At what biaxial strain in its plane does the electron affinity of MoS2 (single layer) reach 4.117 eV, within 0.030 eV? Calculations with PBEsol in GPAW 26.7.0 were used to find out. Bear in mind that we can only look at -1.2, 0, +1.2 and +2.4 %, since those are the settings for which runs can be done here.

The search begins at 0 %, which gives 4.177 eV. The result lies above the target. To learn which way to move, a second run was made at +2.4 %, and it gives 4.569 eV. The last step went the wrong way, so the next run is at -1.2 %, on the other side. It gives 4.041 eV. No setting reaches the target within the tolerance. The target of 4.117 eV lies between the results for -1.2 % and 0 %, which are neighbours, but neither is close enough. The nearer one is 0 %, with 4.177 eV. A straight line between the two results would hit the target at about -0.5 %.